Target maximum zone-centre phonon frequency without LO shift among crystals of the CsCl type that contain cobalt

We want to find, among 11 crystals of the CsCl type that contain cobalt, one with a maximum zone-centre phonon frequency without LO shift of 285.5 cm⁻¹, give or take 6.0 cm⁻¹. Candidates are calculated one after another with MACE-MPA-0 in MACE.

The volume per atom of each candidate is already known from earlier calculations and is listed below.

\begin{tabular}{lr}
\hline
candidate & volume per atom (Å³) \\
\hline
ZrCo & 16.28 \\
MnCo & 11.88 \\
GaCo & 11.97 \\
TaCo & 14.33 \\
TiCo & 13.27 \\
AlCo & 11.58 \\
CoRh & 12.99 \\
CoMo & 13.25 \\
CoPt & 13.71 \\
BeCo & 8.65 \\
NbCo & 14.63 \\
\hline
\end{tabular}

Previous results for crystals of the CsCl type that contain cobalt point to a trend: a larger volume per atom mostly comes with a lower maximum zone-centre phonon frequency without LO shift. The search follows this trend.

A first calculation, for ZrCo, yields a maximum zone-centre phonon frequency without LO shift of 129.0 cm⁻¹.

The result is too low. Choosing a smaller volume per atom, we take CoMo, whose volume per atom is 13.25 Å³, and get 87.0 cm⁻¹.

Contrary to the rule of thumb, CoMo takes us further from the target. The volume per atom evidently does not decide everything, and we carry on. Since the value is too low, a crystal with a smaller volume per atom comes next. That is AlCo, at 11.58 Å³, and it yields 289.4 cm⁻¹.

This is the crystal we were looking for, so the search ends here.